# Search for a target band gap among crystals of three elements

Calculations with AM05 in ABINIT, carried out for one candidate at a time, are used to find which of 13 crystals of three elements has a band gap of 3.47 eV within 0.20 eV. The geometries used here come from an earlier relaxation with PBEsol. The candidates and their previously known mean atomic mass are as follows.

| candidate | structure | mean atomic mass (u) |
|---|---|---|
| ZrTa7Si8 | Amm2 | 98.9 |
| Y3AlN4 | P3m1 | 43.7 |
| Sc2GeS4 | I-4m2 | 41.5 |
| Na2ClF | R-3m | 25.1 |
| GeBi2S4 | I-4m2 | 88.4 |
| KTaO3 | cubic perovskite | 53.6 |
| AlCu2Mo | F-43m | 62.5 |
| AlCu2Ru | F-43m | 63.8 |
| RbNbO3 | Amm2 | 45.3 |
| ZrTiO4 | I4_1/amd | 33.8 |
| VWN2 | P-3m1 | 65.7 |
| TiSiO4 | F-43m | 23.3 |
| NaInO | P4/mmm | 51.3 |

Earlier results for crystals of three elements show that those with a higher mean atomic mass mostly have a smaller band gap. This trend guides the choice of candidates.

1. The initial calculation, for RbNbO3, yields 2.16 eV.
2. This is too low, so a crystal with a lower mean atomic mass is taken next: TiSiO4, whose mean atomic mass is 23.3 u. It gives 4.15 eV.
3. A straight line through the last two results places the target at a mean atomic mass of about 30.8 u. Of the remaining candidates, ZrTiO4 comes closest (33.8 u) and gives 3.45 eV.

The target of 3.47 eV is reached by ZrTiO4, with 3.45 eV, after three runs.